Which of these 11 crystals of space group P6_3/mmc that contain carbon has a density of 3.04 g/cm³, within 0.30 g/cm³? We find out by calculating density for one candidate after another with PBEsol in the unnamed code.

The table below gives the mean atomic mass for all candidates, known in advance.

| candidate | mean atomic mass (u) |
|---|---|
| Nb2AlC | 56.2 |
| Ti3C2 | 33.5 |
| Ta2GaC | 110.9 |
| Nb2InC | 78.2 |
| Nb2GaC | 66.9 |
| Ti3GeC2 | 40.0 |
| Cr2AlC | 35.7 |
| V2GeC | 46.6 |
| Ti3AlC2 | 32.4 |
| Al3BC | 20.8 |
| Hf2CS | 100.3 |

Earlier results for crystals of space group P6_3/mmc that contain carbon show that those with a higher mean atomic mass mostly have a higher density. We can use that to guide the choice.

1. Our first calculation is for Nb2InC, and it gives 8.38 g/cm³.
2. Too high. Next is Ti3AlC2, whose mean atomic mass is lower at 32.4 u, and it gives 4.33 g/cm³.
3. Since the result is above the target, we pick Al3BC with its lower mean atomic mass of 20.8 u. That gives 2.85 g/cm³.

That matches the target of 3.04 g/cm³ within the tolerance, so this crystal is the one we wanted.